### Setting the volume per atom of CsSnI3 (cubic perovskite) through the choice of share of Sn replaced by Pb

We seek the share of Sn replaced by Pb at which the volume per atom of CsSnI3 (cubic perovskite) reaches 49.678 Å³ within 0.080 Å³, using calculations with BLYP+D3 in SIESTA. Calculations are available only at 0, 33.3, 66.7 and 100 %.

The calculation at 0 % comes first and gives 49.156 Å³. The first run used an extreme setting and gave a value below the target, so only settings on one side remain. The next is 66.7 %, which gives 50.293 Å³. A straight line through the last two runs reaches the target at about 31 %. The nearest available setting, 33.3 %, gives 49.710 Å³. The result matches the target of 49.678 Å³ within tolerance, and no further runs are needed.